SrSiGePbO6 (Pmmm): the biaxial strain in the (001) plane that gives a chosen density

For SrSiGePbO6 (Pmmm), the biaxial strain in the (001) plane is sought at which the density equals 7.403 g/cm³ to within 0.030 g/cm³. The runs use PBEsol in Quantum ESPRESSO. Calculations can be done at -1.5, 0, +1.5 and +3 % and at no other setting.

A first calculation at 0 % yields 7.731 g/cm³. It is known that stretching a crystal usually lowers its density. With the current value too high, the search continues at +3 %, which yields 7.382 g/cm³.

This agrees with 7.403 g/cm³ to within the tolerance, and the search is complete. Between the runs, an interpolation gives about +2.82 % as the setting for exactly 7.403 g/cm³.